# The formation energy of crystals of space group Imm2 that contain oxygen and the selection of a candidate

Which of 10 crystals of space group Imm2 that contain oxygen has a formation energy of -1.384 eV/atom, within 0.070 eV/atom, is settled here by calculating the candidates one after another with r2SCAN in the unnamed plane-wave code. Values of the volume per atom, known from earlier calculations, are collected below for all candidates.

| candidate | volume per atom (Å³) |
|---|---|
| SiGeSnCO8 | 11.66 |
| Si2GeSnO8 | 9.24 |
| ZnSiO3 | 8.70 |
| SrHfAl2O6 | 10.29 |
| Al2W2S7O | 18.64 |
| MgZn4S3O2 | 16.30 |
| Mg2CdWO6 | 14.90 |
| Sr2Ca2Sb2O | 28.37 |
| KYNiO3 | 12.91 |
| SrHf2PbO6 | 13.81 |

As earlier results for crystals of space group Imm2 that contain oxygen show, those with a larger volume per atom tend to have a higher formation energy, which serves as a guide in choosing candidates.

For ZnSiO3, the first candidate, the formation energy comes out as -2.288 eV/atom. Next comes Mg2CdWO6, chosen for its larger volume per atom of 14.90 Å³ because the last result was too low, and it yields -2.167 eV/atom. Too low a result points to a larger volume per atom, and MgZn4S3O2, at 16.30 Å³, is calculated next, yielding -1.354 eV/atom. With this result inside the tolerance, the search among crystals ends after three runs.